## Reaching a target static permittivity in MgO (rock salt) by varying the share of Mg replaced by Zn

The question: at which share of Mg replaced by Zn does the static permittivity of MgO (rock salt) reach 22.9, within 1.0? Calculations with PBE in VASP 6.6.1 answer it. Runs are available only at 0, 25, 50, 75 and 100 %.

The first run, at 25 %, gives 13.8.

We are below the target. To learn the direction, a second run is needed. At 75 % it gives 23.0. That result is close enough to the target of 22.9. The search stops here.